Calculations with PET-OMAD-S in UPET are made for one candidate after another, to find which of 11 crystals of space group I4mm that contain sulfur has a bulk modulus of 20 GPa within 4 GPa.

The mean nearest-neighbour distance of every candidate is known from previous calculations and is tabulated as follows.

```json
[
  {"candidate": "Ba3Zr2Te3S4", "mean nearest-neighbour distance (Å)": 2.76},
  {"candidate": "K4Li4SeS3", "mean nearest-neighbour distance (Å)": 2.74},
  {"candidate": "K4Li4TeS3", "mean nearest-neighbour distance (Å)": 2.76},
  {"candidate": "Zr3HfSi4Se2S2", "mean nearest-neighbour distance (Å)": 2.62},
  {"candidate": "Zr2Hf2Si4Se3S", "mean nearest-neighbour distance (Å)": 2.64},
  {"candidate": "K4Li4Se3S", "mean nearest-neighbour distance (Å)": 2.79},
  {"candidate": "Hg4PbSe2S3", "mean nearest-neighbour distance (Å)": 2.66},
  {"candidate": "K4Li4Te3S", "mean nearest-neighbour distance (Å)": 2.88},
  {"candidate": "Na4Ag4TeSe2S", "mean nearest-neighbour distance (Å)": 2.81},
  {"candidate": "ZrHf3Si4Se2S2", "mean nearest-neighbour distance (Å)": 2.62},
  {"candidate": "Zr2Hf2Si4SeS3", "mean nearest-neighbour distance (Å)": 2.60}
]
```

Earlier results for crystals of space group I4mm that contain sulfur show that those with a larger mean nearest-neighbour distance mostly have a lower bulk modulus. This guides the choice of candidates. First, K4Li4TeS3 is calculated, giving 25 GPa. As the value is above the target, K4Li4Se3S is tried next, having a larger mean nearest-neighbour distance (2.79 Å). It yields 25 GPa. The result exceeds the target, so the search turns to a larger mean nearest-neighbour distance. With Na4Ag4TeSe2S, whose mean nearest-neighbour distance is 2.81 Å, the value is 37 GPa. Contrary to expectation, the result for Na4Ag4TeSe2S moved away from the target. This shows that the mean nearest-neighbour distance alone is not decisive. The search proceeds. As the value is above the target, K4Li4Te3S is tried next, having a larger mean nearest-neighbour distance (2.88 Å). It yields 19 GPa. This lies within the tolerance of the target, and the crystal is the one looked for. The search ends after four runs.